**Results of the electron affinity search over films that contain indium**

The question was which of 8 films that contain indium has an electron affinity of 4.97 eV, within 0.01 eV. I calculated the electron affinity one candidate at a time with rSCAN in VASP. Relaxation of the structures was done earlier, with r2SCAN. The table below collects the band gap of the candidates from earlier calculations.

| candidate | crystal structure | film | band gap (eV) |
|---|---|---|---|
| AlGaInAs3(11-20) | P3m1 | 8.2 Å | 1.435 |
| In3SbP2(010) | Imm2 | 12.9 Å | 0.727 |
| GaInP2(11-20) | R3m | 8.0 Å | 1.619 |
| AlIn2Sb3(100) | I-4m2 | 4.5 Å | 1.313 |
| InN(10-10) | wurtzite | 12.4 Å | 0.347 |
| InSb(110) | zinc blende | 13.8 Å | 0.754 |
| InAlSb2(11-20) | P3m1 | 4.5 Å | 1.674 |
| Sc5InN6(100) | C2/m | 6.8 Å | 1.190 |

Earlier results for films that contain indium show that those with a larger band gap mostly have a smaller electron affinity, so I used that to guide the choice. First up was AlIn2Sb3(100), with a result of 3.80 eV. The value was below the target. Going to a smaller band gap meant In3SbP2(010), at 0.727 eV, which gave 4.12 eV. With the result too low, InN(10-10) came next because of its smaller band gap (0.347 eV). It gave 4.97 eV. That puts it within the tolerance, so I stopped the search with this crystal.